The question here is which of 10 films with (100) faces has a band gap of 2.936 eV to within 0.100 eV. We calculate the band gap candidate by candidate with r2SCAN+D3(BJ), using the unnamed plane-wave code. Earlier calculations give the mean nearest-neighbour distance for every candidate, as summarised in the following table.

```
candidate,crystal structure,film,mean nearest-neighbour distance (Å)
BaCu2As2(100),I4/mmm,8.4 Å,2.57
Sr2Cu3O5(100),Cmmm,5.8 Å,2.00
CdSO4(100),Pmn2_1,9.8 Å,1.60
ZrTiO4(100),Pmma,7.8 Å,1.92
Sc4Se2SO3(100),C2,4.4 Å,2.17
Sr2HfSnO6(100),I4/m,5.6 Å,2.08
IrO2(100),P4_2/mnm,9.1 Å,1.94
TiSi2(100),Fddd,9.5 Å,2.46
ZnCd2Se2S(100),I-4m2,8.4 Å,2.45
SrO2(100),Cmcm,12.9 Å,1.82
```

Earlier results for films with (100) faces show that those with a larger mean nearest-neighbour distance mostly have a smaller band gap, and we use this to guide the choice among them.

1. Calculating IrO2(100) first, we find a band gap of 0.000 eV.
2. This is too low, so we turn to a crystal with a smaller mean nearest-neighbour distance: CdSO4(100), whose mean nearest-neighbour distance is 1.60 Å. It gives 3.589 eV.
3. Since the value is too high, the next candidate should have a larger mean nearest-neighbour distance. We chose SrO2(100), with 1.82 Å, and found 2.966 eV.

The result falls within the tolerance, so this is the crystal the search was after.